# Locating a crystal with a given elastic constant C12 among crystals of space group P4/mmm that contain carbon

Which of 9 crystals of space group P4/mmm that contain carbon has an elastic constant C12 of 131.1 GPa, to within 3.0 GPa? The elastic constant C12 is calculated for one candidate at a time, with r2SCAN in VASP 6.6.1. From previous calculations we already know the formation energy of each candidate. These values are collected in the following table.

| candidate | formation energy (eV/atom) |
|---|---|
| NbMoC2 | -0.30 |
| ZrMoC2 | -0.45 |
| ZrHfCN | -1.63 |
| ZrTiC2 | -0.95 |
| HfTaC2 | -0.97 |
| ZrTaC2 | -0.90 |
| TiNbC2 | -0.90 |
| ZrHfC2 | -1.12 |
| HfTiC2 | -1.04 |

For crystals of space group P4/mmm that contain carbon, previous calculations suggest that the formation energy and the elastic constant C12 tend to rise together. We choose the next candidate on that basis.

1. We start with ZrTaC2. Its elastic constant C12 is calculated to be 174.4 GPa.
2. Since the value is too high, we try HfTiC2, whose formation energy is lower at -1.04 eV/atom. The result is 137.8 GPa.
3. A straight line through the last two results puts the target at a formation energy of about -1.07 eV/atom. Of the remaining candidates, ZrHfC2 comes nearest (-1.12 eV/atom), and it gives 129.4 GPa.

That matches the target of 131.1 GPa within the tolerance, and the search is complete after three runs.